Calculations with PBEsol in the unnamed plane-wave code were run to find the biaxial strain in the (001) plane that brought the in-plane stress of WMo4C5 (Amm2) to −11.0 GPa within 2.0 GPa. Runs were possible only at -1.6, -0.8, +0.8 and +1.6 %.

A first calculation at −1.6 % returned −14.5 GPa. It was known that more stretching needs more tensile stress. As the current value was too low, the search moved to −0.8 %, which gave −7.0 GPa. Between the neighbouring settings −1.6 % and −0.8 % the result crossed −11.0 GPa, but no available setting came within the tolerance. The best result was −14.5 GPa, from −1.6 %. A linear estimate placed the crossing near −1.23 %.